The task is to find, among 13 crystals that contain lanthanum, a crystal with a formation energy of -1.055 eV/atom to within 0.100 eV/atom. Each candidate is calculated in turn with r2SCAN in VASP 6.6.1. For each candidate, the volume per atom has already been calculated, and these values are collected in the following table.

| candidate | structure | volume per atom (Å³) |
|---|---|---|
| La5Sn3I | P6_3/mcm | 32.990 |
| LaN2 | I4/mmm | 14.412 |
| LaCoO3 | R-3c | 11.025 |
| La2O3 | R-3 | 18.801 |
| La2YCu3O6 | C2/m | 17.125 |
| La4SiO8 | C2/m | 16.364 |
| La2YAlO6 | P-6m2 | 15.166 |
| CsLaAs | Imm2 | 36.546 |
| LaScAu2O4 | C2/m | 16.559 |
| La2Hf2O7 | Fd-3m | 14.093 |
| LaAl2As2 | P-3m1 | 22.653 |
| LiLaCdAs2 | Pmmm | 21.915 |
| La3Sc | Imm2 | 34.454 |

Previous results for crystals that contain lanthanum suggest that their formation energy mostly rises with the volume per atom, being higher where the volume per atom is larger. This relation guided which candidates were tried.

We begin with La4SiO8, which gives -3.353 eV/atom.

The result is below the target, so La5Sn3I, with a larger volume per atom of 32.990 Å³, is calculated next and gives -1.044 eV/atom.

Its value matches the target of -1.055 eV/atom within the tolerance, so this crystal is the one the search was looking for.